The question was at which biaxial strain in its plane the mean nearest-neighbour distance of ReMoS4 (single layer) reaches 2.4253 Å, to within 0.0020 Å. I've tried to answer it with MACE-MPA-0 calculations in MACE 0.3.16. I should mention that I'm limited to 0, +1.5, +3 and +6 %, and runs at any other setting aren't possible.

The first run, at 0 %, gave 2.3809 Å. Because stretching a crystal usually moves its atoms apart, a value that is too low tells you which side of the range to search. I therefore went to +1.5 % and got 2.3899 Å. Fitting a straight line to the last two runs points to about +7.4 %. The run at +6 %, as close to that as the settings allow, gave 2.4245 Å. That falls within the tolerance, so no further runs were needed.